## Thickness of a film with (11-20) faces and the electron affinity of Al2CS (R3m)

The aim is to find the thickness of a film with (11-20) faces at which the electron affinity of Al2CS (R3m) reaches 2.694 eV, within 0.050 eV. This is determined by calculations with r2SCAN in the unnamed code. Calculations can be carried out only at the following settings: 3.5, 6.9, 10.4 and 13.8 Å.

The search begins at 13.8 Å, where the result is 3.643 eV. At the limit of the range the value obtained was higher than required. The search therefore moves inward to 10.4 Å, for which the calculation gives 3.589 eV. The next run continues in the same direction, to 6.9 Å, as the last step did not go far enough. It gives 3.481 eV. Since the last step moved toward the target without reaching it, the setting is taken further, to 3.5 Å, giving 2.702 eV. As this is within the tolerance of the target value, no further runs were made. The search required four runs.

A complete list of the runs, in the order in which they were made, is given in the table below.

| thickness (Å) | electron affinity (eV) |
|---|---|
| 13.8 | 3.643 |
| 10.4 | 3.589 |
| 6.9 | 3.481 |
| 3.5 | 2.702 |